Target: a mean nearest-neighbour distance of 2.3768 Å within 0.0300 Å, among 11 crystals of space group R-3m. Each candidate was calculated individually with WC using SIESTA.

Each candidate is listed below with its mean atomic mass, which was available before the search.

| candidate | mean atomic mass (u) |
|---|---|
| HfSn3S8 | 66 |
| Na4HgSb2 | 77 |
| Zr2V3Ni | 66 |
| Ti2AlC | 34 |
| AgGaS2 | 60 |
| MgGeN2 | 31 |
| SnP3 | 53 |
| Al3GaAg4O8 | 44 |
| RbLaS2 | 72 |
| AlCo | 43 |
| LiCoSe2 | 56 |

For crystals of space group R-3m, earlier results indicate that the mean nearest-neighbour distance tends to be larger when the mean atomic mass is higher. This was used to select the next candidate.

The first candidate is LiCoSe2, with a mean nearest-neighbour distance of 2.4907 Å. This is above the target, so a crystal with a lower mean atomic mass was chosen next: SnP3, whose mean atomic mass is 53 u. It gives 2.3625 Å. The result matches the target of 2.3768 Å within the tolerance, so this is the crystal sought.